The aim was a transverse strain of 0.28 % for TaZn2 (cubic Laves), with a tolerance of 0.03 %, reached by varying the strain along [111] under uniaxial stress. All runs were done in UPET 0.3.1 at the PET-OMat-S level. Runs were available for -1, -0.5, +0.5 and +1 %, and only for these.

The first run, at -0.5 %, gave 0.14 %.

-1 % was run next and gave 0.28 %. It lay on the side indicated by physics, since a crystal that is stretched in one direction usually shrinks across it and the value so far had been too low. With this the target of 0.28 % was met within the tolerance, and the search stopped.